We look for a band gap of 4.6 eV, within 0.2 eV, among 11 crystals that contain silicon. Each candidate gets its own AM05 calculation in SIESTA. The crystal structures were relaxed beforehand with r2SCAN. The following table gives the mean atomic mass, known in advance, for all candidates:

```
candidate       structure  mean atomic mass (u)
CoSi                 C2/m                  43.5
HfSi2GeO8            P3m1                  36.3
Ru2Si            P6_3/mmc                  76.7
Ti4PdPt3Si2Sn2       Cmm2                  98.1
Si3Ge2SnC2           Cmm2                  46.5
ZnSiCl6               R-3                  38.3
Si3Sn3N8               R3                  39.5
Ti4PdPt3Si4         P-43m                  83.0
Hf3Si3N8               R3                  52.3
SiO2               P6_422                  20.0
CoRuSi4              R-3m                  45.4
```

Among crystals that contain silicon, those with a higher mean atomic mass mostly have a smaller band gap. We use this trend to choose the next candidate. Hf3Si3N8 is calculated first and gives 2.7 eV. Since the result is too low, the next choice is ZnSiCl6, with a lower mean atomic mass of 38.3 u. The calculation gives 2.3 eV. Contrary to the rule of thumb, ZnSiCl6 moved the result away from the target. The mean atomic mass does not account for everything. More candidates follow. Since the result is too low, the next choice is SiO2, with a lower mean atomic mass of 20.0 u. The calculation gives 5.8 eV. This is too high. The next candidate should have a higher mean atomic mass. HfSi2GeO8, at 36.3 u, gives 4.6 eV. Its result lies within the tolerance of the target value, 4.6 eV. This crystal is the one sought.